### Finding the strain along [010] under uniaxial stress that gives InI (Cmcm) a chosen density

At which strain along [010] under uniaxial stress does the density of InI (Cmcm) reach 5.329 g/cm³, within 0.006 g/cm³? Calculations with r2SCAN in VASP answer this. The choice is limited to -1.6, -0.8, 0, +0.8 and +1.6 %, since these are the only settings at which runs can be made.

The search starts at +1.6 %, with a result of 5.242 g/cm³.

It is known that stretching a crystal usually lowers its density. As the value obtained so far is too low, the search moves to 0 %, and the result there is 5.300 g/cm³.

Drawing a straight line through the two latest points puts the target at roughly -0.80 %. At -0.8 %, the nearest available setting, the result is 5.328 g/cm³.

This is close enough to the target to fall within the tolerance, and the search finishes with three runs.